# Control of the effective electron mass of SnH20Se2C8Cl4 (P2_1/c) through the pressure

At what pressure does the effective electron mass of SnH20Se2C8Cl4 (P2_1/c) come to 1.774 mₑ, within 0.010 mₑ? Calculations with HSE06+D3(BJ) in the unnamed plane-wave code provide the answer. Before these calculations, I relaxed the crystal structures with r2SCAN+D3(BJ). I could run the calculations only at the following settings: 0, 0.5, 1 and 2 GPa.

I began at 0.5 GPa, which gave 1.741 mₑ.

Too low a value and no indication of direction led to a second run, at 0 GPa, which yielded 1.702 mₑ.

A straight line through the last two runs reaches the target at about 0.92 GPa. The nearest available setting is 1 GPa, and it gave 1.794 mₑ.

This search found no suitable setting. For the neighbouring settings 0.5 GPa and 1 GPa, the results lie on either side of 1.774 mₑ, each outside the tolerance. I take 1 GPa, at 1.794 mₑ, as the closest, and linear interpolation suggests about 0.81 GPa.